### Adjusting pressure to reach a target lattice parameter a in AlBiO3 (cubic perovskite)

The task is to find the pressure that brings the lattice parameter a of AlBiO3 (cubic perovskite) to 3.754 Å within 0.002 Å. To this end, calculations were performed with PET-MAD-S 1.6 in UPET. Only the settings 0, 2, 4, 6 and 8 GPa are open to calculation in the present work.

The initial run was made at 2 GPa and produced 3.742 Å.
Because pressure usually shortens the lattice parameters, a value that is too low indicates which side of the range to pursue. The run at 0 GPa was chosen on that basis and yields 3.754 Å.
The result is within the tolerance, so no further runs are required.